To find the biaxial strain in the (0001) plane at which Zr2Hf3Se7S3 (P3m1) had a mean nearest-neighbour distance of 2.637 Å, within 0.001 Å, a series of MACE-MPA-0+D3(BJ) calculations was run in MACE. Only the settings -1.5, -0.75, 0, +0.75 and +1.5 % were available for the runs.

At 0 %, the first run gave 2.631 Å. The result up to this point had been too low. As stretching a crystal usually moves its atoms apart, +0.75 % lay on the side that should correct this, and it gave 2.637 Å. The search was therefore finished, having reached 2.637 Å within the tolerance.